A crystal with a chosen formation energy from among crystals of space group C2/m

Using CP2K with PBE, we calculate the formation energy of 12 crystals of space group C2/m, one at a time, until one reaches -1.763 eV/atom within 0.100 eV/atom.

For each candidate, the mean nearest-neighbour distance is already known from earlier calculations:

| candidate | mean nearest-neighbour distance (Å) |
|---|---|
| NbP2 | 2.470 |
| RbKLa2S4 | 3.023 |
| TiTa2VC4 | 2.166 |
| Sc3AlN4 | 2.176 |
| VW2Si6 | 2.561 |
| Zr2Si3Ge | 2.592 |
| Ta2W3 | 2.745 |
| Sr2TaInO6 | 2.118 |
| Al4GeO8 | 1.814 |
| Sn5SeS4 | 2.931 |
| CrW7 | 2.711 |
| BaSi2O5 | 1.833 |

Among crystals of space group C2/m, a larger mean nearest-neighbour distance has mostly gone with a higher formation energy in earlier results. We use this to pick candidates. We start with Sn5SeS4, which gives -0.411 eV/atom. To bring the value down, the search moves to a smaller mean nearest-neighbour distance and takes NbP2 (2.470 Å), which gives -0.739 eV/atom. The value is above the target. The next candidate should have a smaller mean nearest-neighbour distance. Sr2TaInO6 has 2.118 Å, and it gives -2.716 eV/atom. Drawing a straight line through the latest two results gives a mean nearest-neighbour distance of about 2.288 Å. We calculate Sc3AlN4 (2.176 Å) and obtain -1.741 eV/atom. The calculation for Sc3AlN4 gives -1.741 eV/atom and meets the target, so the search ends after four runs.